# Screening films with (001) faces that contain arsenic by ionisation energy

Among 8 films with (001) faces that contain arsenic, I want one whose ionisation energy is 5.11 eV, within 0.20 eV. I run HSE06 in VASP, one candidate after another. All structures had been relaxed with PBEsol first.

The band gap of every candidate is already known from earlier calculations. I list them here.

| candidate | crystal structure | film | band gap (eV) |
|---|---|---|---|
| RhAsTe(001) | P2_13 | 12.3 Å | 0.57 |
| BiAsO4(001) | I4_1/a | 5.8 Å | 4.01 |
| NaAsClF5(001) | – | 8 Å, Cl at the surface | 5.44 |
| NaAsF6(001) | Fm-3m | 12.1 Å | 7.54 |
| CdAs(001) | Pbca | 8.0 Å | 1.46 |
| NaAsHF5(001) | – | 8 Å, H at the surface | 7.52 |
| Ca3AsN(001) | Pnma | 13.3 Å | 0.95 |
| NaAsBrF5(001) | – | 8 Å, Br at the surface | 4.50 |

Earlier results for films with (001) faces that contain arsenic show that those with a larger band gap mostly have a higher ionisation energy. I use this to choose candidates.

NaAsClF5(001) comes first. It gives 9.35 eV. That is above the target. Next is CdAs(001), with a smaller band gap of 1.46 eV. Result: 5.03 eV. This crystal meets the target. Done after two runs.